We are looking among 10 crystals of four elements for one with a formation energy of -2.70 eV/atom, give or take 0.10 eV/atom. Each candidate is calculated separately with PBEsol in the unnamed code. We already have the mean nearest-neighbour distance for all candidates from earlier calculations. Here they are.

| candidate | structure | mean nearest-neighbour distance (Å) |
|---|---|---|
| AlIn5As2P4 | P3m1 | 2.4301 |
| YAlBi2O6 | P4/mmm | 2.0992 |
| ScInCdO4 | R3m | 2.1044 |
| HfTaNb2N4 | P-6m2 | 2.1926 |
| TiMo2SnS8 | C2/m | 2.4139 |
| Zn6Te2SeS3 | Pmm2 | 2.4098 |
| Sr2TiSnO6 | Pmm2 | 2.0899 |
| Cs4HfGeCl12 | R-3m | 2.6542 |
| LuYAl2O6 | Imm2 | 1.9481 |
| Y2TaNbO8 | P1 | 2.0257 |

The choice follows a trend seen for crystals of four elements. Earlier results show that a larger mean nearest-neighbour distance mostly comes with a higher formation energy. The first candidate is Zn6Te2SeS3, and its formation energy comes out as -0.61 eV/atom. Too high. We move to a smaller mean nearest-neighbour distance and take Y2TaNbO8, with 2.0257 Å, which gives -3.22 eV/atom. Drawing a line through the last two points, the target sits near a mean nearest-neighbour distance of 2.1022 Å. ScInCdO4 comes closest with 2.1044 Å and gives -2.11 eV/atom. From the last two results, a straight line gives a mean nearest-neighbour distance of about 2.0626 Å. Closest among the rest is Sr2TiSnO6 at 2.0899 Å, which gives -2.76 eV/atom. That matches the target -2.70 eV/atom within the tolerance, so this is the crystal we wanted.